### Matching a wanted density within crystals that contain sodium

Among 12 crystals that contain sodium, one with a density of 4.0 g/cm³, within 0.4 g/cm³, is sought. Candidates are calculated one at a time with LDA in VASP 6.6.1. Known mean atomic mass of the candidates:

| candidate | structure | mean atomic mass (u) |
|---|---|---|
| NaAu2 | R-3m | 139.0 |
| NaTeO3 | cubic perovskite | 39.7 |
| NaLiICl | P4/mmm | 48.1 |
| NaCa3 | Fm-3m | 35.8 |
| Na3Bi | P6_3/mmc | 69.5 |
| NaCl | NiAs type | 29.2 |
| NaHg2 | P6/mmm | 141.4 |
| Na2MoO4 | spinel | 29.4 |
| NaH | CsCl type | 12.0 |
| Rb2NaGaCl6 | Fm-3m | 47.6 |
| NaMoO3 | cubic perovskite | 33.4 |
| NaCl | CsCl type | 29.2 |

For crystals that contain sodium, earlier results link a higher mean atomic mass mostly to a higher density. The search uses this to choose candidates.

For NaLiICl, the first candidate, the density is 3.4 g/cm³.

To bring the value up, Na3Bi with a higher mean atomic mass (69.5 u) is calculated next: 4.0 g/cm³.

This crystal meets the target 4.0 g/cm³ within the tolerance and ends the search after two runs.